The question taken up next concerns Al2CdS4 (I-4): which biaxial strain in the (110) plane gives it a band gap of 3.172 eV, to within 0.030 eV? It is settled by calculations with SCAN in VASP. The crystal structures had been relaxed beforehand with r2SCAN. Calculations are available at -1.2, 0, +1.2 and +2.4 % and at no other settings.

Starting at 0 % gives a value of 3.334 eV.

The value exceeds the target, but one run alone does not reveal which way the setting should change. A second run at +2.4 % gives 3.089 eV.

Fitting a straight line to the last two runs gives an estimate of about +1.6 % for the target. With +1.2 % as the nearest available setting, the result is 3.236 eV.

Although the results for the neighbouring settings +1.2 % and +2.4 % enclose the target of 3.172 eV, both remain outside the tolerance. The best of them is +1.2 %, which gives 3.236 eV. By linear interpolation the target would be reached at about +1.7 %.